Here the question is at what share of Li replaced by Na the volume per atom of LiF (rock salt) comes to 7.94 Å³ within 0.20 Å³, and it is answered by PBEsol calculations run in Quantum ESPRESSO 7.5. At 0, 25, 75 and 100 %, and at no other setting, runs could be performed.

The first run, at 75 %, gives 11.64 Å³.

Because the value is too high and one point alone gives no direction, the next run is placed at 0 %. It yields 8.04 Å³.

This lies within the tolerance, so the search ends here.